**InN (wurtzite): minimum direct gap against biaxial strain in the (0001) plane**

Which biaxial strain in the (0001) plane brings the minimum direct gap of InN (wurtzite) to 1.381 eV? We accept results within 0.004 eV. Each run is done with VASP at the PBE0 level. Structure relaxation was done separately, with PBEsol. The list of possible settings is fixed: 0, +0.5, +1 and +1.5 %. Runs at other settings are not possible.

We start at 0 %. The result is 1.421 eV. Run one sat at the edge of the available settings. The value it gave was too high. So the search can only move one way from here. Next up is +0.5 %, which gives 1.415 eV. Right direction, too short a step. A run at +1 % gives 1.383 eV. This value is close enough to the target of 1.381 eV. The search took three runs.